Exercise: find the pressure for which the density of Co3Ru2Si10 (R-3m) equals 5.52 g/cm³ to within 0.01 g/cm³. We use PBEsol, as implemented in VASP. The calculations are limited to the settings 0, 2.5, 5 and 10 GPa.

Start with a run at 0 GPa. This gives 5.46 g/cm³.

We have a value that is too low. It is known that pressure raises the density. That points the search toward 2.5 GPa. With 2.5 GPa we obtain 5.53 g/cm³.

The result agrees with the target 5.52 g/cm³ within the tolerance. We stop after two runs.

Interpolation between the calculated points gives about 2.14 GPa for exactly 5.52 g/cm³.